My aim was to find the pressure for which the density of ZrO2 (fluorite) comes to 6.35 g/cm³ with an accuracy of 0.01 g/cm³. I did this with rigid-ion Morse in LAMMPS. Only 0, 4, 8, 12 and 16 GPa could be used as settings in my runs.

For a starting point I chose 0 GPa. This gave 6.20 g/cm³. The value so far was too low. Since pressure raises the density, I moved to 8 GPa, which gave 6.35 g/cm³. Since this lies within the tolerance, I took it as the final result and stopped.